The share of Pb replaced by Mg needed for a set density of PbS (rock salt)

Goal: the share of Pb replaced by Mg at which PbS (rock salt) has a density of 7.7 g/cm³, within 0.2 g/cm³. Calculations with PBEsol in VASP 6.6.1. Runs are possible only at 0, 25, 50, 75 and 100 %.

Run 1, at 50 %, gives 5.5 g/cm³. Too low. A second run at 25 % shows which way to go. It gives 6.7 g/cm³. A straight line through the last two results points to about 4 %. 0 % is the nearest setting and gives 7.7 g/cm³. That meets the target of 7.7 g/cm³ within tolerance after three runs. Search complete.